This search looked for a defect formation energy of 4.0 eV, within 0.3 eV, among 12 point defects in crystals that contain oxygen. The defect formation energy was computed candidate by candidate with PBEsol in VASP.

The outward shift of the neighbours of each candidate was known from earlier calculations and is listed below.

| candidate | crystal structure | defect | mean outward shift of neighbours (Å) |
|---|---|---|---|
| Ba2CuO3 | Immm | O vacancy (next to 2 Cu), cell of 29 atoms | 0.0 |
| ZnSnO3 | R32 | Sn vacancy, cell of 39 atoms | 0.2 |
| SiO2 | P4_32_12 | O vacancy, cell of 23 atoms | -0.3 |
| SiGeSn2O8 | Immm | O vacancy (next to 1 Ge, 1 Si and 1 Sn), cell of 23 atoms | -0.2 |
| AlInO3 | R32 | In vacancy, cell of 39 atoms | 0.1 |
| LaYO3 | P3m1 | La vacancy, cell of 29 atoms | 0.3 |
| Sr2TiNbO6 | P4/mmm | Sr vacancy, cell of 29 atoms | 0.1 |
| GeSnO4 | Pmn2_1 | O vacancy (next to 3 Ge), cell of 23 atoms | 0.0 |
| Ba2ZrHfO6 | P4/mmm | Zr-on-Ba antisite, cell of 30 atoms | 0.0 |
| Ti3AlO6 | R3 | Ti vacancy (site 1 of 3), cell of 39 atoms | 0.1 |
| Hf2SiSnO8 | Immm | O vacancy (next to 2 Hf and 1 Sn), cell of 35 atoms | -0.1 |
| NaLiTa2O6 | R3 | Na vacancy, cell of 39 atoms | 0.0 |

Earlier results for point defects in crystals that contain oxygen showed that those with a larger outward shift of the neighbours mostly had a higher defect formation energy. This trend guided the choice of candidates. For the O vacancy in Hf2SiSnO8, the first candidate, the result was 4.4 eV. Above target, so the search moved to a smaller outward shift of the neighbours: the O vacancy in SiGeSn2O8 (-0.2 Å) gave 3.9 eV. With this result inside the tolerance, the crystal was identified and no further candidates were examined. The search used two runs.